**A crystal with the wanted net spin moment per atom among crystals of space group P-6m2**

Here is how I searched 13 crystals of space group P-6m2 for a net spin moment per atom of 1.17 μB, within 0.05 μB. The runs used r2SCAN in VASP, one candidate at a time. Here is the density of states near the Fermi level of each candidate from earlier calculations.

\begin{tabular}{lr}
\hline
candidate & DOS within 0.2 eV of the Fermi level (states/eV per atom) \\
\hline
Co6WMo & 0.6 \\
TiTa2CN2 & 0.3 \\
Cs2TiPCl & 0.5 \\
Co6NiPt & 0.6 \\
VPt4Ge & 0.8 \\
Co4PtGe & 1.0 \\
Co4NiGe & 1.0 \\
Th2CoAu3 & 0.9 \\
Ti2TaN3 & 0.3 \\
Fe9Ni & 1.1 \\
Co3Cu & 0.8 \\
Ta2Nb2CrN5 & 0.2 \\
Co2CuAg & 0.5 \\
\hline
\end{tabular}

Among crystals of space group P-6m2, a higher density of states near the Fermi level mostly goes with a larger net spin moment per atom. That guides the choice here.

The first candidate was Cs2TiPCl. Its net spin moment per atom came out at 0.38 μB. That is too low, so I picked a crystal with a higher density of states near the Fermi level: VPt4Ge, at 0.8 states/eV per atom. It gave 0.31 μB. With VPt4Ge the result moved the wrong way. So density of states near the Fermi level isn't the only factor. I continued from there. Being too low, the result points towards a higher density of states near the Fermi level. The choice falls on Fe9Ni (1.1 states/eV per atom), which gives 2.51 μB. A straight line through the two latest results hits the target at a density of states near the Fermi level of about 0.9 states/eV per atom. The best match left is Th2CoAu3, at 0.9 states/eV per atom, and it gave 0.23 μB. The result was below the target. So I went to a higher density of states near the Fermi level and chose Co4PtGe (1.0 states/eV per atom). That gave 1.18 μB. This one fits, so I stopped here.